# Locating a target formation energy among crystals of space group P2_1

Among 14 crystals of space group P2_1, one with a formation energy of -1.365 eV/atom, within 0.100 eV/atom, is sought. Candidates are calculated one at a time with PBEsol in VASP. The mean atomic mass of each candidate is already known and is listed below.

```
candidate  mean atomic mass (u)
Ru2SiSn                   87.23
Pd2TeSeS2                 80.59
Cd3S3O10                  37.09
InCo2As                   76.90
Cd3Se3O10                 45.88
La2YAlO6                  48.97
CoNiSi2                   43.45
CrWO6                     41.48
YNbO4                     40.97
BaSrSn2O4                 65.80
IrRuSiGe                  98.50
Pd4Si3Ge                  72.82
Na5YSe2S2                 42.59
CrFeSiGe                  52.14
```

Since earlier results for crystals of space group P2_1 mostly pair a higher mean atomic mass with a higher formation energy, the search is steered accordingly.

Starting with Pd4Si3Ge, the result is -0.588 eV/atom. Since the result is too high, CrFeSiGe is taken next, with its lower mean atomic mass of 52.14 u. It gives -0.285 eV/atom. The rule of thumb fails for CrFeSiGe, whose result moved away from the target, so more than the mean atomic mass is at work. The search goes on. Since the result is too high, Cd3S3O10 is taken next, with its lower mean atomic mass of 37.09 u. It gives -1.344 eV/atom. This is the crystal in question, and no further candidates need be examined.